## Search among crystals that contain oxygen for a given Young's modulus

The search covers 12 crystals that contain oxygen and looks for a Young's modulus of 215 GPa within 7 GPa. Each candidate is calculated in turn with MACE-MPA-0 in MACE. Earlier calculations give the formation energy of each candidate:

| candidate | formation energy (eV/atom) |
|---|---|
| Mg4ZnCdO6 (P1) | -2.286 |
| Mg3ZnCd2O6 (C2/m) | -1.986 |
| Na12I2BrClO4 (I4/mmm) | -1.445 |
| SrCuO2 (P4/mmm) | -1.854 |
| Mg4ZnO5 (Immm) | -2.557 |
| RbYHf2O6 (P4/mmm) | -3.305 |
| Ga2In2SiO8 (C2/m) | -2.033 |
| Y2BiSbO7 (Imma) | -2.536 |
| Sc3Zn2GaO8 (R-3m) | -2.756 |
| In2Cd3O6 (R3m) | -1.381 |
| Sr3NbGaO7 (I4mm) | -2.796 |
| CaZnO2 (Cmmm) | -2.224 |

In earlier results on crystals that contain oxygen, formation energies and Young's moduli mostly move in opposite directions, a higher formation energy going with a lower Young's modulus. The search relies on this.

SrCuO2 comes first and gives 157 GPa. Next, with a lower formation energy: Mg4ZnCdO6 (-2.286 eV/atom), giving 101 GPa. The step to Mg4ZnCdO6 led away from the target, which shows that formation energy is only a rough guide. The search proceeds. Since the value is too low, the next candidate is RbYHf2O6, whose formation energy is lower (-3.305 eV/atom). Result: 219 GPa. The search stops here, since this crystal matches 215 GPa.